We look for the biaxial strain in the (001) plane that brings the band gap of Al5Ga3N8 (Cm) to 3.581 eV, to within 0.005 eV, calculating with MS2 in GPAW. The geometries were not relaxed in this step, but earlier with PBEsol. Only the settings -1.5, -1, -0.5 and 0 % were available for the calculations.

Our first run is at -1.5 %, and it comes out at 3.610 eV. With the first run at an extreme setting and its value too high, every remaining setting lies on one side of it. Of these, we take -0.5 % next, and it gives 3.542 eV. A linear estimate from the last two runs puts the target near -1.07 %, so we run at -1 %, the closest setting available, and get 3.578 eV. With this result inside the tolerance, we can stop the search.